Calculations with r2SCAN in VASP 6.6.1 are used to answer one question: at which shear strain between [11-20] and [1-100] does SiGe5N8 (R-3m) reach a band gap of 1.966 eV, within 0.030 eV? A different method, PBEsol, was used to relax the structures first. Runs can only be made at 0, +2.25, +4.5 and +6.75 %.

At 0 %, the starting point, the value comes out as 2.654 eV. The first setting tried was the outermost one available. The value it produced was too high. Only one direction is left open. The next run uses +4.5 % and returns 2.240 eV. From the last two points, a straight line predicts the target at roughly +7.5 %. At +6.75 %, the nearest available setting, we get 1.967 eV. The result lies within the tolerance, so no further runs are needed.